Our question concerns LaFe3Si2 (P6/mmm): which biaxial strain in the (0001) plane yields a density of 6.799 g/cm³ within 0.020 g/cm³? We proceed by running MACE-MPA-0 calculations in MACE. Since calculations could be done at -2.4, -1.2, 0, +1.2 and +2.4 % only, the question must be answered among these values.

The first run, at +1.2 %, gives 6.566 g/cm³.

Because stretching a crystal usually lowers its density and the current value is too low, the search moves to 0 %. The result there is 6.672 g/cm³.

Fitting a straight line to the last two runs puts the target at about -1.4 %. We take -1.2 %, as close as we can get, and find 6.787 g/cm³.

The result is therefore acceptable and no further runs are needed.

All of the calculations mentioned so far appear below, listed in the order in which they were run.

```json
[
  {"strain (%)": 1.2, "density (g/cm³)": 6.566},
  {"strain (%)": 0, "density (g/cm³)": 6.672},
  {"strain (%)": -1.2, "density (g/cm³)": 6.787}
]
```